One candidate at a time, the surface energy of 15 films with (11-20) faces is calculated with MACE-MPA-0 in MACE 0.3.16 until one comes to 0.74 J/m², within 0.09 J/m².

Candidates and their mean nearest-neighbour distance, from prior calculations:

```
candidate         crystal structure   film  mean nearest-neighbour distance (Å)
Al4GaSb5(11-20)                 R3m  6.5 Å                                 2.66
Ba2N(11-20)                    R-3m  7.9 Å                                 2.54
Ga4SbAsP2(11-20)                R3m  6.0 Å                                 2.41
HfNbCN(11-20)                   R3m  9.6 Å                                 2.15
In3AsPN(11-20)                 P3m1  4.0 Å                                 2.32
CoNiRu(11-20)                  P3m1  5.1 Å                                 2.42
ScAgS2(11-20)                   R3m  3.8 Å                                 2.46
CsIBr2(11-20)                  R-3m  9.6 Å                                 3.00
TiNbCN(11-20)                   R3m  4.6 Å                                 2.09
CaSi2(11-20)              CdI2 type  9.7 Å                                 2.60
HfCdO3(11-20)                   R3c  8.3 Å                                 2.07
Al2PN(11-20)                    R3m  6.9 Å                                 1.98
ScInO3(11-20)                   R3m  6.8 Å                                 2.04
Al3NiPt(11-20)                 P3m1  6.2 Å                                 2.47
GeSn2C(11-20)                   R3m  7.8 Å                                 2.29
```

Earlier results for films with (11-20) faces show that those with a larger mean nearest-neighbour distance mostly have a lower surface energy. This guides the choice.

Run 1 is HfNbCN(11-20). Its surface energy is 2.51 J/m².

This is too high, so the next candidate has a larger mean nearest-neighbour distance: Al4GaSb5(11-20), with 2.66 Å. It gives 0.48 J/m².

A straight line through the last two results puts the target at a mean nearest-neighbour distance of about 2.59 Å. Of the remaining candidates, CaSi2(11-20) comes nearest, with 2.60 Å. It gives 0.80 J/m².

With 0.80 J/m², CaSi2(11-20) meets the target after three runs.